One candidate at a time, the effective hole mass of 9 crystals that contain cadmium is calculated with mTASK in VASP 6.6.1 until one comes to 0.45 mₑ, within 0.07 mₑ. Structure relaxation was done separately, with HSE06, before these calculations. The band gap of each candidate is known from previous calculations:

| candidate | structure | band gap (eV) |
|---|---|---|
| ZnCdSn2O6 | R3 | 2.569 |
| CdTe | wurtzite | 2.073 |
| CdCuAgSiTe4 | I-4 | 1.239 |
| Cd2Si2AsP3 | C2 | 2.283 |
| CdSiP2 | I-42d | 2.349 |
| Cd2Sn2AsP3 | C2 | 1.245 |
| Mg2CdHg2Te5 | C222 | 1.641 |
| AlCdAgHgTe4 | I-4 | 1.532 |
| CdSnO3 | R3c | 2.411 |

Among crystals that contain cadmium, a larger band gap mostly goes with a larger effective hole mass, according to earlier results. The search uses this.

For Cd2Si2AsP3, the first candidate, the effective hole mass comes out as 0.31 mₑ. To bring the value up, CdSnO3 is taken next, with a larger band gap of 2.411 eV. It gives 1.99 mₑ. Joining the last two results by a straight line, the target corresponds to a band gap near 2.294 eV. Next is CdSiP2, at 2.349 eV, giving 0.35 mₑ. The search stops here with no match. For the band gap, the results so far and the search rule give a range of 2.349 eV to 2.411 eV, which contains no untried candidate. In total, three runs were made, and the closest was CdSiP2 with 0.35 mₑ.